Shear strain between [100] and [010] and the mean nearest-neighbour distance of TaCr2WP4 (Amm2)

The question addressed here is at which shear strain between [100] and [010] the mean nearest-neighbour distance of TaCr2WP4 (Amm2) comes to 2.3206 Å, allowing a deviation of 0.0020 Å. Calculations with PBEsol, run in GPAW, are used to answer it. Because runs are possible only at 0, +2.25, +4.5 and +6.75 %, any setting outside this list lies beyond what the data set can address.

The search begins at 0 %, where the result is 2.3644 Å. The search began at one end of the settings, where the result turned out too high. Only one direction was left open after that, and the following run, at +2.25 %, gave 2.3520 Å. From a straight line through the previous two points, the target should lie at about +7.9 %. The run at +6.75 %, the closest setting available, returns 2.3206 Å. With this the search was complete, since the result is within the tolerance.